**The strain normal to the plane of PtRhO4 (Pmmm) as a function of the biaxial strain in the (001) plane**

Using Quantum ESPRESSO with PBE, runs at several settings were made to find the biaxial strain in the (001) plane at which the strain normal to the plane of PtRhO4 (Pmmm) is -0.67 %, within 0.10 %. Only the settings -2.4, -1.2, +1.2 and +2.4 % were available for the runs.

The search begins at +2.4 %, where the result is -1.28 %. Physics gives a clear hint here: a crystal that is stretched in a plane usually gets thinner across it. With the value too low, the next setting to try was -1.2 %, and it produced 0.71 %. The last two runs give a straight line that meets the target at roughly +1.3 %, and the run at the closest available setting, +1.2 %, gives -0.66 %. This is close enough to the target of -0.67 %, so the search ended after three runs.